Sought: the biaxial strain in the (001) plane that gives RbErO2 (R-3m) a volume per atom of 16.5 Å³ ± 0.1 Å³. Method: r2SCAN. Program: the unnamed code. Calculations are available only at -1, 0, +1 and +2 %.

The first run, at 0 %, gives 16.8 Å³. It is known that stretching a crystal usually gives it more volume. As the value so far is too high, the search continued with −1 %. The result was 16.5 Å³. This is within the tolerance of the target, and the search ends.